The band gap of Sr2TlAsI2 (P-6m2) depends on the biaxial strain in the (0001) plane. We look for the biaxial strain in the (0001) plane that gives 0.39 eV, within 0.01 eV. For this we run PW91 calculations in FLEUR. The structures used here come from an earlier relaxation with PBE. Only a fixed set of settings is available. These are 0, +0.75, +1.5 and +2.25 %.

We begin with 0 %. This gives 0.31 eV. The first run sits at one end of the available settings. Its value is too low. Settings on one side remain to be tried. Next comes +1.5 %, with a result of 0.41 eV. One result at 0 % and one at +1.5 % enclose the target. The next setting, +0.75 %, lies between them. It gives 0.36 eV. The settings +0.75 % and +1.5 % sit next to each other, and 0.39 eV lies between their results. The tolerance is not met by either. The nearest result is 0.41 eV, from +1.5 %. A straight line through both results crosses 0.39 eV at about +1.20 %.